Target for TaWSe4 (P-6m2): a transverse strain of -0.375 %, within 0.040 %. I change the strain along [11-20] under uniaxial stress and calculate each setting with PBE+D3(BJ) in VASP 6.6.1. Runs are possible at -2, -1, +1 and +2 % and at no other setting.

First setting tried: -2 %. Result: 0.359 %.
So far the result is too high. I know that a crystal that is stretched in one direction usually shrinks across it, so the next setting to try was -1 %. It gave 0.184 %.
By a straight line through the last two results, the target lies at about +2.2 %. I ran the nearest setting, +2 %, and got -0.373 %.
Close enough to -0.375 %. Search done.

All runs from this entry, in the order I carried them out, are in the table below.

| strain (%) | transverse strain (%) |
|---|---|
| -2 | 0.359 |
| -1 | 0.184 |
| 2 | -0.373 |